Target shear modulus 29.26 GPa, tolerance 0.70 GPa, among 15 crystals that contain antimony. Calculations one candidate at a time, MACE-MPA-0+D3(BJ) in MACE.

Known mean nearest-neighbour distance per candidate, taken from previous calculations:

```
candidate        structure  mean nearest-neighbour distance (Å)
CaSbAsO6              P312                               1.9413
BiSbI6                P312                               3.0418
Ga3SbAs2                Pm                               2.4852
LiInBiSb7Te14           Pm                               2.9968
AlGaInSb3             P3m1                               2.6778
Al2GaInSb4           P-42m                               2.6813
Bi5SbS9                 Cm                               2.7479
Ga2In2Sb3As            R3m                               2.6588
Bi2Sb6Te6SeS5           Pm                               2.8800
AlGa2InSbP3             Pm                               2.4184
Bi2Sb2Te3Se3          C2/m                               2.9003
Ga2In2Sb3As             Cm                               2.6067
Al4SbAsP2              R3m                               2.4021
GaSb           zinc blende                               2.6522
Al2Ga4Sb3P3           Pmm2                               2.4464
```

The choice of candidate relies on earlier results for crystals that contain antimony, in which a larger mean nearest-neighbour distance mostly came with a lower shear modulus.

For AlGaInSb3, calculated first, the result is 21.99 GPa.

A smaller mean nearest-neighbour distance should raise the result. Candidate Ga3SbAs2 (2.4852 Å) gives 29.44 GPa.

That matches the target within tolerance. The search ends with this crystal.